### Selecting from films that contain mercury by ionisation energy

The question is which of 10 films that contain mercury reaches an ionisation energy of 6.4 eV, with a tolerance of 0.1 eV. HSEsol calculations in VASP 6.6.1 test one candidate at a time. The structures used here had earlier been relaxed with PBE.

From earlier calculations, the band gap of every candidate is already known.

| candidate | crystal structure | film | band gap (eV) |
|---|---|---|---|
| HgCdSe2(11-20) | P3m1 | 4.4 Å | 2.513 |
| ZnHg2Te3(010) | Imm2 | 13.8 Å | 1.127 |
| HgTe(110) | zinc blende | 11.8 Å | 0.853 |
| Na2ZnHgSb2(100) | – | 9 Å, Hg at the surface | 0.229 |
| Hg2SeS(11-20) | P3m1 | 4.3 Å | 2.236 |
| HgZnTe2(11-20) | P3m1 | 9.0 Å | 1.828 |
| CdHgSeS(11-20) | P3m1 | 4.3 Å | 2.657 |
| HgSnPN(11-20) | P3m1 | 7.9 Å | 1.272 |
| Hg2TeSe(11-20) | P3m1 | 9.1 Å | 1.292 |
| Cd2HgTe2Se(100) | I-4m2 | 9.2 Å | 1.527 |

Within films that contain mercury, band gap and ionisation energy mostly rise together in earlier results, with a larger band gap giving a higher ionisation energy. This guides which candidate comes next. ZnHg2Te3(010) comes first. Its ionisation energy is 5.5 eV. The value falls short, so the next candidate has a larger band gap: HgZnTe2(11-20) (1.828 eV), giving 5.8 eV. The result is too low. Next is HgCdSe2(11-20), whose band gap is larger at 2.513 eV, and it gives 6.3 eV. This crystal meets the target within the tolerance, which ends the search.